The task is to find the share of Si replaced by Ge that puts the mean nearest-neighbour distance of Mg2Si (antifluorite) at 2.7398 Å, with a tolerance of 0.0006 Å. We calculate with LDA, using SIESTA 5.4.2. The available settings are 0, 25, 50, 75 and 100 %. There are no runs at any other setting.

Starting point: 75 %, which gives 2.7337 Å.

Too low, and one run alone gives no direction. At 25 % the result is 2.7300 Å.

Wrong direction. We go to 100 %, on the other side, and get 2.7398 Å.

That is close enough to 2.7398 Å, within the tolerance, so the search ends after three runs.